Our question is simple to state: what biaxial strain in the (0001) plane brings the density of SiC (wurtzite) to 3.15 g/cm³, to within 0.01 g/cm³? Calculations with r2SCAN in GPAW 26.7.0 will tell us. Runs are available at -2, -1, 0, +1 and +2 % and at no other settings.

Starting at −2 %, the calculation returns 3.33 g/cm³. A value that is too high can be corrected with some basic physics: stretching a crystal usually lowers its density. So we move to 0 %. This gives 3.21 g/cm³. Drawing a straight line through the last two results, we expect the target near +1.0 %. We run at +1 %, the closest setting we can use, and get 3.15 g/cm³. That result is close enough to 3.15 g/cm³, and we can stop.